There are 11 crystals of three elements to choose from. We want one whose band gap is 6.436 eV, to within 0.100 eV. The band gap is calculated for each candidate in turn, with GPAW 26.7.0 at the PBE0@PBE level. We did not relax the structures again here. They had already been relaxed with PBE. The table below gives the known mean atomic mass of each candidate.

| candidate | structure | mean atomic mass (u) |
|---|---|---|
| Mg3CdO4 | R-3m | 31.17 |
| Mg3Se2S | P3m1 | 43.82 |
| Si2CN4 | Aea2 | 17.74 |
| GeSn3O8 | Pmmm | 46.40 |
| NaBF4 | Cmcm | 18.30 |
| Mg3ZnO4 | C2/m | 25.29 |
| SrZrO3 | Imma | 45.37 |
| Si2GeN4 | Cc | 26.40 |
| YAlO3 | C2/m | 32.78 |
| CsPbI3 | P4/mbm | 144.16 |
| RbSnBr3 | cubic perovskite | 88.78 |

Among crystals of three elements, a higher mean atomic mass mostly goes with a smaller band gap. This comes from earlier results. It helps us pick the next candidate.

We start with RbSnBr3. The result is 1.600 eV. Too low. We move to a lower mean atomic mass and try Si2CN4 (17.74 u). The result is 6.482 eV. This is the crystal the search was after. It took two runs to find it.